Which of the crystals of four elements has the minimum direct gap we want

Take 10 crystals of four elements. We're looking for a minimum direct gap of 1.33 eV, to within 0.10 eV. We compute one candidate at a time, with PBE in VASP 6.6.1. Each candidate has a known mean nearest-neighbour distance from earlier calculations. They are listed below.

```
candidate              mean nearest-neighbour distance (Å)
NaSnBr2Cl (P4/mmm)                                  3.0759
Mg3ZnHg2Se6 (P3m1)                                  2.5933
BeBi3PS4 (P-43m)                                    2.4295
Al4As3PO16 (I-4)                                    1.6789
CaGaSiH (P3m1)                                      2.0868
HfPt2SnS8 (C2/m)                                    2.4429
RbKLa2Te4 (C2/m)                                    3.3492
InAgAsCl (I2_12_12_1)                               2.5906
Zr2HfGeS8 (P-42m)                                   2.4381
KAuC2N2 (R-3)                                       1.5955
```

Earlier results on crystals of four elements tell us something. Mean nearest-neighbour distances and minimum direct gaps mostly move in opposite directions there. A larger mean nearest-neighbour distance points to a smaller minimum direct gap. That guides the search. Start with NaSnBr2Cl. It comes out at 0.50 eV. That's below the target. We go for a smaller mean nearest-neighbour distance: Mg3ZnHg2Se6, with 2.5933 Å. Result: 0.45 eV. The result for Mg3ZnHg2Se6 moved away from the target. That goes against the rule of thumb. So the mean nearest-neighbour distance isn't all that counts. We keep going. Since the value is too low, BeBi3PS4 is calculated next for its smaller mean nearest-neighbour distance of 2.4295 Å. The result is 0.77 eV. Linear estimate: a mean nearest-neighbour distance of about 2.1428 Å. Closest remaining: CaGaSiH, at 2.0868 Å. Value: 1.33 eV. So this is the crystal we were looking for.